Which of the crystals that contain oxygen has the desired band gap?

Among 12 crystals that contain oxygen, the search is for a crystal with a band gap of 4.99 eV, allowing 0.20 eV. Each candidate's band gap is computed in turn with PBE in VASP 6.6.1. The geometries were not optimised in these calculations but taken from an earlier relaxation with PBEsol.

As a guide, the following table gives the mean atomic mass of each crystal, already known.

| candidate | structure | mean atomic mass (u) |
|---|---|---|
| MgCd3SiSnO8 | R3m | 45.45 |
| NbBiO4 | P-4m2 | 60.98 |
| Sc2Zn2GaInO8 | Cm | 38.09 |
| ZrHf2Si3O12 | P1 | 40.25 |
| LaY3Al4O12 | Im-3m | 35.28 |
| Zr2HfSi3O12 | P2 | 35.40 |
| Si3GeO8 | P321 | 23.74 |
| PbSO3 | P2_1/m | 57.45 |
| BaSrZrSnO6 | I4/mmm | 53.09 |
| CO2 | P6_422 | 14.67 |
| Hf2GeSnO8 | Immm | 56.36 |
| SiO2 | P6_422 | 20.03 |

Previous results for crystals that contain oxygen reveal that the mean atomic mass and the band gap tend to move in opposite directions, those with a higher mean atomic mass mostly having a smaller band gap. This helps to narrow the search.

The first calculation, for Hf2GeSnO8, yields 2.04 eV.

Since the value is too low, the next candidate should have a lower mean atomic mass. Zr2HfSi3O12, with 35.40 u, gives 4.87 eV.

That matches the target of 4.99 eV, so this crystal is the one being looked for.